Biaxial strain in the (0001) plane needed for a given density in ScGaN2 (P3m1)

For ScGaN2 (P3m1), the aim is to locate the biaxial strain in the (0001) plane at which the density equals 4.647 g/cm³ within 0.008 g/cm³. The runs below were done with PBEsol in VASP 6.6.1. Calculations for this entry are available only at -2, -1, 0, +1 and +2 %.

The search begins at 0 %, where the result is 4.633 g/cm³.

So far the result is too low. It is known that stretching a crystal usually lowers its density, so −2 % is the natural next step, and it gives 4.719 g/cm³.

Since the target falls between the values found at −2 % and at 0 %, −1 % is tried next. It gives 4.673 g/cm³.

No available setting reaches the target of 4.647 g/cm³ within the tolerance. It falls between the results of the neighbours −1 % and 0 %, of which 0 %, with 4.633 g/cm³, is the closer. Joining the two results with a straight line puts the target at approximately −0.4 %.